At which pressure does the density of GeSnSeS (R3m) come to 6.18 g/cm³, within 0.03 g/cm³? Calculations with PBEsol in VASP answer this. Calculations can be run only at the following settings: 0, 2, 4 and 8 GPa.

At 4 GPa, the first calculation gives 5.88 g/cm³. With the result too low, the choice of the next setting follows from the fact that pressure raises the density. Running 8 GPa gives 6.17 g/cm³. This meets the tolerance, and no further runs are needed.